At which biaxial strain in the (111) plane does the volume per atom of Na3SbO4 (P-43n) reach 15.93 Å³, within 0.02 Å³? We answer this with a series of PET-OMat-S calculations in UPET. Only the settings -2, -1, 0, +1 and +2 % were available for the calculations, and any answer must be drawn from them.

The first run, at 0 %, gives 15.74 Å³.

The value so far was too low. Because stretching a crystal usually gives it more volume, the next run used +1 %, which gave 15.81 Å³.

From the last two runs, a linear estimate puts the target at roughly +2.7 %. At +2 %, the closest setting available, the result is 15.92 Å³.

The result falls within the tolerance, which ends the search after three runs.